Which of 12 crystals that contain vanadium has a density of 4.111 g/cm³, within 0.300 g/cm³? The density is calculated with PBE in Quantum ESPRESSO 7.5, one candidate at a time. The candidates and their known mean atomic masses:

```
candidate	structure	mean atomic mass (u)
SrVO3	cubic perovskite	37
HfTiVN3	P3m1	53
V2CN	R-3m	32
TaVC2	P2/m	64
Ta3Nb2VN6	P-6	72
VTlC2	R3m	70
LiV2O4	P2/m	25
VAl	WC type	39
V2W	cubic Laves	95
VWN2	P-6m2	66
Zr2HfVN4	P4mm	58
VBiN2F2	Cmmm	54
```

The choice of the next candidate follows a trend from earlier results for crystals that contain vanadium: where the mean atomic mass is higher, the density is mostly higher as well.

The calculation for Zr2HfVN4 comes first and yields 8.505 g/cm³. The value is too high. The candidate LiV2O4 has a lower mean atomic mass, 25 u, and its result is 3.967 g/cm³. This matches 4.111 g/cm³ within the tolerance. The search ends here.